Question: at what pressure does the lattice parameter b of H3C8N2O2 (P2_1) reach 8.366 Å, within 0.010 Å? I answered this with rVV10 calculations in Quantum ESPRESSO. The setting can only take the values 0, 1.5, 4.5 and 6 GPa.

I began at 6 GPa and got 8.248 Å.

Current result: too low. Pressure usually shortens the lattice parameters, so the correction points one way, and 1.5 GPa is the next run. It gives 8.348 Å.

The last two runs, joined by a straight line, reach the target at roughly 0.7 GPa. At 0 GPa, the nearest possible setting, the result is 8.396 Å.

Neither 0 GPa nor 1.5 GPa gets within the tolerance, although the two are neighbours and their results enclose 8.366 Å. Closest: 1.5 GPa (8.348 Å). If the value varied linearly between them, the target would be reached at about 0.9 GPa.